Which of 8 crystals of space group P-43m that contain lead has a band gap of 0.959 eV, to within 0.040 eV? To answer this, the band gap is calculated for one candidate at a time, with PBEsol in VASP. The following table shows the volume per atom of the candidates, as found in earlier calculations.

| candidate | volume per atom (Å³) |
|---|---|
| Zn3PbTe4 | 32.183 |
| Hg3PbSe4 | 31.338 |
| Hf4Ni4Si3Pb | 16.463 |
| Hf4Ni4SiPb3 | 18.196 |
| Hg3PbTe4 | 37.559 |
| Nb4Co4SnPb3 | 17.604 |
| Cd3PbTe4 | 37.219 |
| Nb4Co4Sn3Pb | 17.224 |

Earlier results for crystals of space group P-43m that contain lead show that those with a larger volume per atom mostly have a smaller band gap. This guides the choice of the next candidate. The search begins with Cd3PbTe4, for which the calculation gives 0.428 eV. The result is below the target. We therefore move to a smaller volume per atom and take Nb4Co4SnPb3 (17.604 Å³), which gives 0.951 eV. That matches the target, 0.959 eV, and the search ends here.